Among 11 crystals that contain scandium, which one has a band gap close to 3.49 eV? We accept anything within 0.10 eV. Each run is a PBEsol calculation in the unnamed plane-wave code.

Earlier calculations already give the volume per atom for each candidate. The table shows them.

\begin{tabular}{lrr}
\hline
candidate & structure & volume per atom (Å³) \\
\hline
LaScAl2O6 & P-3m1 & 11.8 \\
Sc3InO6 & R3 & 11.8 \\
Y2ScInN4 & C2/m & 13.1 \\
ScIrAs & P-62m & 16.1 \\
Sc5InO9 & Cm & 11.2 \\
LaScBr4Cl2 & Pm & 29.1 \\
CaMg4Sc & F-43m & 25.0 \\
Sc2AlGa & P4/mmm & 18.4 \\
ScNiSb & half-Heusler & 18.3 \\
ScAlSb2O6 & R3m & 12.8 \\
ScN & zinc blende & 14.2 \\
\hline
\end{tabular}

Among crystals that contain scandium, earlier results link the two properties. A larger volume per atom mostly comes with a smaller band gap. That guides the next choice.

The first candidate is ScIrAs. Its band gap comes out at 0.00 eV. The value is below the target. Next comes a crystal with a smaller volume per atom: LaScAl2O6, at 11.8 Å³. Its result is 3.55 eV. This meets 3.49 eV within the tolerance. So the search has found its crystal.